The question here is which of 13 crystals of space group C2/m has a Debye temperature of 208.6 K, within 30.0 K. The Debye temperature is calculated for one candidate at a time with MACE-MPA-0 in MACE. For each candidate, the volume per atom is known from previous calculations. The values are as follows.

| candidate | volume per atom (Å³) |
|---|---|
| Ni3Bi4 | 21.53 |
| Zr2HfWS8 | 21.97 |
| Ge3SnTe4 | 28.40 |
| TaNbAl6 | 15.34 |
| Ti6C5 | 11.16 |
| Cs2NaCuO2 | 30.89 |
| YAl2Cu3O6 | 11.88 |
| ZrHf2VO8 | 10.65 |
| ZrGeO4 | 13.46 |
| Ge3PbO8 | 10.87 |
| Hf2Ta3O10 | 10.61 |
| Sc2Ti2S7 | 24.04 |
| Al6GaInN8 | 9.26 |

The choice is guided by earlier results for crystals of space group C2/m, where the Debye temperature is mostly lower when the volume per atom is larger.

Starting the search, Sc2Ti2S7 is calculated first and gives 309.9 K.

This is too high, so the next candidate should have a larger volume per atom. The choice is Ge3SnTe4, whose volume per atom is 28.40 Å³, and it gives 228.0 K.

With this value the crystal meets the requirement, and no further candidates need to be calculated.